Choosing the pressure that gives BAs (zinc blende) a wanted mean nearest-neighbour distance

At which pressure does the mean nearest-neighbour distance of BAs (zinc blende) come to 2.028 Å, within 0.002 Å? This is answered with calculations in tblite 0.8.0, using GFN1-xTB. Runs can be carried out at 0, 2.5, 5 and 10 GPa and at no other settings.

The search starts at 0 GPa. The result is 2.039 Å. At this point the value is too high. The relevant fact is that pressure usually brings the atoms closer together. This points to 2.5 GPa as the next setting. The run gives 2.029 Å. This value is close enough to 2.028 Å. The search ends after two runs.